### Finding a target minimum direct gap among crystals that contain tin

We look for a crystal with a minimum direct gap of 4.891 eV within 0.100 eV among 10 crystals that contain tin. Each candidate gets its own PW91 calculation in SIESTA.

From earlier calculations we already know the formation energy of every candidate. The table collects these values.

| candidate | structure | formation energy (eV/atom) |
|---|---|---|
| Si3Sn | P-4m2 | 0.12 |
| Li2SnN2 | P-3m1 | -0.40 |
| HfSnO4 | Pnc2 | -2.55 |
| Rb2SnF6 | P-3m1 | -2.84 |
| ZrSnPb2O6 | R3m | -2.06 |
| HfSnO4 | I4_1/a | -2.49 |
| SiSn | P3m1 | 0.13 |
| Si9Sn | I-4m2 | 0.06 |
| Sr2TiSnO6 | Pmm2 | -2.77 |
| HfSnO4 | P2_1/c | -2.51 |

For crystals that contain tin, earlier results link a higher formation energy mostly to a smaller minimum direct gap. We pick candidates with this in mind.

First we compute ZrSnPb2O6 and find a minimum direct gap of 2.836 eV. The value lies below the target, so the next candidate has a lower formation energy: Rb2SnF6 at -2.84 eV/atom, giving 4.829 eV. This meets the target 4.891 eV, so this crystal is the one we look for. The search ends after two runs.